The mean nearest-neighbour distance of ScInO3 (P6_3/mmc) should reach 2.0932 Å within 0.0008 Å. The biaxial strain in the (0001) plane is varied to find the point. Method: PBEsol, program: VASP 6.6.1. The choice is limited to -0.75, 0, +0.75 and +1.5 %. Runs at other settings are not possible.

First setting -0.75 %. The value comes out as 2.0765 Å.
The result is too low. From physics, stretching a crystal usually moves its atoms apart. That points to 0 % as the next setting. 0 % gives 2.0822 Å.
By a straight line through the last two results, the target lies near +1.45 %. +1.5 % is the closest setting available. It yields 2.0933 Å.
This lies within the tolerance. The search ends.